The question here is at which strain along [001] under uniaxial stress the uniaxial stress of Ge3SnTe4 (C2/m) reaches -0.6 GPa, within 0.1 GPa. We'll answer it with PBEsol calculations in GPAW 26.7.0. Keep in mind that the choices are -1.6, -0.8, +0.8 and +1.6 %. We can't do a run at any other setting.

First try: +1.6 %, which gives 0.9 GPa. So far the result is too high. The physics helps here: more stretching needs more tensile stress. Following that, we pick -0.8 %, which comes out at -0.6 GPa. This is close enough to -0.6 GPa, within the tolerance, so the search is done after two runs.